The search looks among 11 films with (0001) faces for one with a minimum direct gap of 2.46 eV, within 0.20 eV. Each candidate is calculated in turn with PBEsol in GPAW. The table lists the candidates with their mean nearest-neighbour distance. The values come from earlier calculations.

| candidate | crystal structure | film | mean nearest-neighbour distance (Å) |
|---|---|---|---|
| ScInO3(0001) | R-3 | 14.3 Å | 2.0599 |
| MgGeO3(0001) | R-3 | 4.6 Å | 1.9028 |
| Na3P(0001) | P6_3/mmc | 17.5 Å | 2.8760 |
| Y2O3(0001) | R-3c | 10.0 Å | 2.1528 |
| YOF(0001) | R-3m | 18.8 Å | 2.2884 |
| ZnSnO3(0001) | R-3 | 4.7 Å | 1.9253 |
| Na3Sb(0001) | P6_3/mmc | 18.9 Å | 3.0923 |
| Al2O3(0001) | R-3c | 13.0 Å | 1.8243 |
| Li3Bi(0001) | P6_3/mmc | 12.7 Å | 2.7264 |
| Na3Bi(0001) | P6_3/mmc | 9.6 Å | 3.1420 |
| Ga2Se3(0001) | P6_122 | 12.8 Å | 2.3992 |

For films with (0001) faces, earlier results link a larger mean nearest-neighbour distance with a smaller minimum direct gap in most cases. The choice of the next candidate followed this rule. First, MgGeO3(0001) is tried. It gives a minimum direct gap of 3.51 eV. This exceeds the target. Y2O3(0001) is chosen next, since its mean nearest-neighbour distance of 2.1528 Å is larger. The result is 2.60 eV. At 2.60 eV, Y2O3(0001) meets the target of 2.46 eV. This took two runs in all.